## Matching a required density within a set of crystals of three elements

We now seek, among 11 crystals of three elements, a crystal with a density of 5.8 g/cm³, allowing 0.3 g/cm³. The density is obtained with PBEsol in Quantum ESPRESSO 7.5 for one candidate after another. Before any calculation, we have the mean atomic mass of each candidate, as listed below.

```
candidate          mean atomic mass (u)
TaNb2N3 (P-3m1)                      68
TiCrO3 (R3c)                         30
HfSiO4 (R-3m)                        45
Mg8Si3Ge (Pm-3m)                     29
NbCo2Mo (Cmmm)                       77
KFeF3 (P4/mmm)                       30
AlGaCo2 (Heusler)                    54
HfTiGe2 (Amm2)                       93
Co2NiRu3 (P-3m1)                     80
TlTcO4 (I4_1/a)                      61
ScAgS2 (P3m1)                        54
```

Within crystals of three elements, earlier results show a higher mean atomic mass mostly paired with a higher density, and this is what guides the choice here.

For ScAgS2, the first candidate, the calculation gives a density of 4.5 g/cm³. To bring the value up, we move to a higher mean atomic mass and take TlTcO4, at 61 u. The calculation gives 5.8 g/cm³. Since the result is within the tolerance, the search has found its crystal.